The question is which share of Ga replaced by Al brings the formation energy of Ga3In3As4P2 (C222) to -0.3371 eV/atom, within 0.0040 eV/atom. Calculations with PBE in VASP answer it. The available settings are 0, 33.3, 66.7 and 100 %. No others can be run.

First setting: 33.3 %. Result: -0.3035 eV/atom. The value is too high, and one run gives no direction. So the next run is at 100 %. It gives -0.3669 eV/atom. A straight line through the last two runs reaches the target near 69 %. The nearest available setting is 66.7 %. It gives -0.3348 eV/atom. This is within the tolerance. The search ends.